Which of 10 crystals of three elements has a transverse speed of sound of 1.448 km/s, within 0.090 km/s? To find out, the transverse speed of sound is calculated with PET-MAD-S 1.6 in UPET, one candidate at a time. The following table lists the volume per atom of the candidates, known from earlier calculations.

```
candidate,volume per atom (Å³)
GeSn6Pb9 (R3m),38.02
Zr4SiGe7 (Cm),18.16
Pb4CI4 (I4/mmm),31.97
Pb2SeS3 (Fmm2),24.84
In2CdO4 (spinel),13.87
Sr3BiN (Pm-3m),28.46
Li4PH (I4_1/a),14.61
CuAg3Br4 (P-43m),28.23
Hf2Ta3C5 (I4/mmm),11.61
InB2Sb3 (Imm2),22.46
```

A pattern from earlier results for crystals of three elements helps here: those whose volume per atom is larger mostly have a transverse speed of sound that is lower. For Sr3BiN, the first candidate, the result is 2.540 km/s. The result is too high. Aiming lower, we pick a candidate with a larger volume per atom, namely GeSn6Pb9 with 38.02 Å³, and obtain 1.399 km/s. This crystal meets the target, and the search stops here.